The task is to find the pressure that brings the density of Si4Sn3C (Pm) to 4.67 g/cm³. A deviation of up to 0.01 g/cm³ is accepted. We use PBEsol in VASP. The calculations can be done at 0, 0.5, 1 and 2 GPa only.

The search begins at 0 GPa, with a result of 4.61 g/cm³.
A value that is too low calls for a change of setting. Since pressure raises the density, the change went toward 1 GPa. This gave 4.67 g/cm³.
This meets the target of 4.67 g/cm³ within the tolerance. The search ends after two runs.